In this section I try to find which of 13 films with (100) faces has an ionisation energy of 9.3 eV to within 0.2 eV, calculating the ionisation energy of one candidate after another with HSE06@PBE in GPAW. These calculations start from crystal structures which had been relaxed with PBEsol beforehand.

The table below gives the band gap for each candidate, taken from earlier calculations.

\begin{tabular}{lrrr}
\hline
candidate & crystal structure & film & band gap (eV) \\
\hline
YAgTe2(100) & P-42\_1m & 3.5 Å & 1.830 \\
AlInAg2Se4(100) & I-4 & 12.0 Å & 1.295 \\
SnSiO4(100) & I-4 & 10.5 Å & 4.334 \\
Mg3H2Cl4(100) & I4/mmm & 14.6 Å & 5.218 \\
Si3Ge(100) & C2/m & 6.3 Å, H-capped & 1.994 \\
Al5AsP4(100) & I-4 & 13.1 Å & 1.025 \\
Ga3AsP2(100) & Cmc2\_1 & 17.5 Å & 1.900 \\
NaN3(100) & C2/m & 8.9 Å & 5.414 \\
HfO2(100) & P4\_2/nmc & 3.6 Å & 5.649 \\
CsHF2(100) & I4/mcm & 6.1 Å & 8.387 \\
Sn2SeS(100) & Pmn2\_1 & 8.2 Å & 1.537 \\
Cd3Te2Se(100) & Imm2 & 9.0 Å & 2.160 \\
NbNO(100) & I4\_1md & 7.8 Å & 2.915 \\
\hline
\end{tabular}

Among films with (100) faces, previous results suggest that when the band gap is larger, the ionisation energy is mostly higher too, so this relation was used to select candidates. Starting with NaN3(100), the ionisation energy comes out as 6.3 eV. Because the last result is too low, CsHF2(100) was taken next, as its band gap of 8.387 eV is larger, and the calculation gives 9.4 eV. That is within the tolerance, which identifies this crystal as the one being searched for.